## The biaxial strain in the (100) plane at which ZnCdO2 (P-4m2) reaches the strain normal to the plane I was after

My question here is simple: what biaxial strain in the (100) plane brings the strain normal to the plane of ZnCdO2 (P-4m2) to 1.116 %, give or take 0.100 %? To find out, I ran PBEsol calculations in SIESTA 5.4.2. The settings available to me were limited to -1, -0.5, +0.5 and +1 %.

I started at +1 % and got −1.121 %. So far the value was too low. It is well established that a crystal that is stretched in a plane usually gets thinner across it, so the next setting to try was +0.5 %, and it gave −0.511 %. A straight line through the last two runs reaches the target at about −0.83 %. The nearest setting available is −1 %, and it gives 1.171 %. Since this is within the tolerance, there was no need for another run.